### Identifying a candidate with the required mean nearest-neighbour distance among crystals of space group Imm2

Which of 11 crystals of space group Imm2 has a mean nearest-neighbour distance of 2.150 Å, within 0.030 Å? To answer this, candidates are calculated one after another using PBEsol in VASP. For each candidate, the mean atomic mass is available in advance, as follows.

| candidate | mean atomic mass (u) |
|---|---|
| SrSn2PbSe6 | 101 |
| Mg4H5F3 | 13 |
| AlGa2Sb2As | 81 |
| HfTaCrN3 | 76 |
| Ga2InSbN2 | 67 |
| Zn3SeS2 | 57 |
| Cd2HgTe2Se | 127 |
| CrHg2Ge2 | 120 |
| YGaCu2O4 | 44 |
| GaB2N3 | 22 |
| Ge4Sn2Pb3C | 116 |

For crystals of space group Imm2, previous results indicate that the mean nearest-neighbour distance is mostly larger where the mean atomic mass is higher, and the search makes use of this.

A first calculation, for Cd2HgTe2Se, returns 2.738 Å. The result lies above the target. The next choice, Ga2InSbN2, has a lower mean atomic mass of 67 u and gives 2.149 Å. That matches the target of 2.150 Å to within tolerance, so this crystal is the one sought, found after two runs.